At which biaxial strain in the (0001) plane does the mean nearest-neighbour distance of ZrHfTiN3 (P3m1) reach 2.2240 Å, within 0.0020 Å? I answer this question with MACE-MPA-0 calculations in MACE. The settings at which I am able to carry out runs are -1.6, -0.8, 0, +0.8 and +1.6 %.

The first run, at 0 %, gives 2.2210 Å. My result is too low at this point. Since stretching a crystal usually moves its atoms apart, the next setting should be +1.6 %. It gives 2.2359 Å. The target lies between the results at 0 % and +1.6 %, so I try +0.8 %, which lies between them. It gives 2.2286 Å. The search ends without a match. 0 % and +0.8 % are neighbouring settings whose results bracket 2.2240 Å, yet both miss the tolerance. I report 0 % as the closest, at 2.2210 Å, and a linear interpolation puts the target near +0.32 %.